### Matching a wanted maximum zone-centre phonon frequency without LO shift among crystals of space group P-4m2

We have 9 crystals of space group P-4m2 and want one with a maximum zone-centre phonon frequency without LO shift of 660.48 cm⁻¹, allowing 6.00 cm⁻¹. Calculations with SevenNet-l3i5 in SevenNet 0.13.0 are made for one candidate at a time. Earlier calculations give the following values of mean nearest-neighbour distance for the candidates.

| candidate | mean nearest-neighbour distance (Å) |
|---|---|
| Mg3Ni8Pd | 2.5124 |
| In4Sb3N | 2.6494 |
| GaInSb2 | 2.7482 |
| Rb3K3Au2O2 | 2.9438 |
| Gd2I2NCl | 2.8932 |
| In4Sb3As | 2.8105 |
| MnFeCo3Ni3 | 2.4726 |
| Hf3NbO8 | 2.0490 |
| In4Sb3P | 2.7803 |

For crystals of space group P-4m2, earlier results suggest that mean nearest-neighbour distance and maximum zone-centre phonon frequency without LO shift mostly move in opposite directions. A candidate with a larger mean nearest-neighbour distance is therefore likely to have a lower maximum zone-centre phonon frequency without LO shift, and we choose accordingly.

Our first candidate, Rb3K3Au2O2, has a maximum zone-centre phonon frequency without LO shift of 254.77 cm⁻¹. We fall short of the target, so the next candidate is Hf3NbO8, with a smaller mean nearest-neighbour distance of 2.0490 Å. Its result is 657.50 cm⁻¹. This crystal meets the requirement, which completes the search.